Calculations with PBEsol in VASP were used to find the strain along [0001] under uniaxial stress at which Al2O3 (R-3c) attains a lattice thermal conductivity at 300 K of 36.40 W/(m K), within 0.20 W/(m K). Calculations can be performed only at the following settings: -3, -2, -1 and 0 %.

At 0 %, the first calculation yielded 34.70 W/(m K). With the first run placed at the end of the range and its value found to be too low, the settings on one side were excluded. The calculation at -1 % followed and gave 36.50 W/(m K). The target of 36.40 W/(m K) was thus met within the tolerance, and no further runs were made. Exactly 36.40 W/(m K) would be obtained at about -0.94 %, according to interpolation between the runs.